# Finding the thickness of a film with (0001) faces that gives MgSnO3 (R-3) a chosen minimum direct gap

For MgSnO3 (R-3), the task is to locate the thickness of a film with (0001) faces that gives a minimum direct gap of 3.19 eV, with a tolerance of 0.01 eV. The runs are done with revPBE+D3(BJ) in CP2K 2026.2. Before these calculations, the structures were relaxed with a different method, PBEsol. Runs exist for 4.7, 9.4, 14.1 and 18.8 Å and for no other settings, so the question has to be answered on this grid.

A first calculation at 4.7 Å yields 3.32 eV.

Since the first run, made at the end of the range, gave a value that was too high, every setting that could lower it lies on the same side. We take 14.1 Å next and find 3.07 eV.

The target thus lies between the results at 4.7 Å and 14.1 Å, so the next run is at 9.4 Å, between the two. It gives 3.19 eV.

This is within the tolerance of the target, so the search ends here.